## Finding the thickness of a film with (10-10) faces that gives LiC6 (P6/mmm) a chosen work function

The aim here is to find the thickness of a film with (10-10) faces that gives LiC6 (P6/mmm) a work function of 5.719 eV, within 0.008 eV. All runs use r2SCAN, in VASP. The structures used here come from an earlier relaxation with PBEsol. Runs are available only at 3.7, 7.5, 11.2 and 14.9 Å.

Starting at 3.7 Å, the value is 6.430 eV. Too high a result at the end of the range leaves only one direction open. The first run gave such a result. The next run therefore uses 7.5 Å. It yields 5.717 eV. This is within the tolerance. The search ends here.